Here's the question. At what share of O replaced by Si does the distance to the site's neighbours of Ta2O5 (Pmmn) reach 2.0560 Å, within 0.0040 Å? We answer it with PBEsol calculations in the unnamed plane-wave code. Runs are possible at 0, 2.5, 5 and 10 %. That's the full list.

We start at 0 %. That gives 1.9003 Å.

Too low at the extreme setting. So we can drop that end and look only the other way. 5 % is next. The result is 2.0579 Å.

Close enough to 2.0560 Å. We can stop.